The question here is which biaxial strain in the (0001) plane brings the density of Ti5Sn3 (P6_3/mcm) to 6.32 g/cm³, within 0.02 g/cm³. We answer it with PET-OMat-S calculations in UPET 0.3.1. Only -2.4, -1.2, 0, +1.2 and +2.4 % are available as settings for the runs.

At 0 %, the first calculation comes out at 6.43 g/cm³. With the current value too high, we can use a simple physical fact. Stretching a crystal usually lowers its density. Following this, the search moves to +2.4 % and obtains 6.21 g/cm³.

On a straight line through the last two points, the target sits at about +1.2 %. The closest setting available is +1.2 %, with a result of 6.32 g/cm³. This meets the target of 6.32 g/cm³ within the tolerance, so no further runs are needed. In all, the search took three runs.

All of the runs mentioned so far are collected below, in the order they were done.

| strain (%) | density (g/cm³) |
|---|---|
| 0 | 6.43 |
| 2.4 | 6.21 |
| 1.2 | 6.32 |